Which of 11 crystals of space group Im-3m has a volume per atom within 0.9 Å³ of 34.7 Å³? Candidates are calculated one by one with PBE in VASP 6.6.1. Known values of mean atomic mass for all candidates are listed here.

| candidate | mean atomic mass (u) |
|---|---|
| Cd3O2 | 73.8 |
| Pb4As | 180.7 |
| SiB4 | 14.3 |
| BiO4 | 54.6 |
| Ti4W | 75.1 |
| SnS4 | 49.4 |
| Mg3SnO4 | 32.0 |
| Y4Be | 72.9 |
| BeSe3 | 61.5 |
| Si6As | 34.8 |
| Hf4Cd | 165.3 |

For crystals of space group Im-3m, earlier results link a higher mean atomic mass with a larger volume per atom in most cases. Candidates are picked on that basis.

Starting with SnS4, the result is 23.2 Å³. The result is too low, so the next candidate has a higher mean atomic mass: Ti4W, at 75.1 u. It gives 21.0 Å³. Against the trend, Ti4W moves the result away from the target. The search continues, with mean atomic mass treated as a guide rather than a rule. To bring the value up, Hf4Cd is calculated next, with a higher mean atomic mass of 165.3 u. It yields 26.6 Å³. Since the value is below the target, a crystal with a higher mean atomic mass is chosen next. This is Pb4As (180.7 u), which gives 35.0 Å³. The value falls inside the tolerance. This is the crystal the search was for.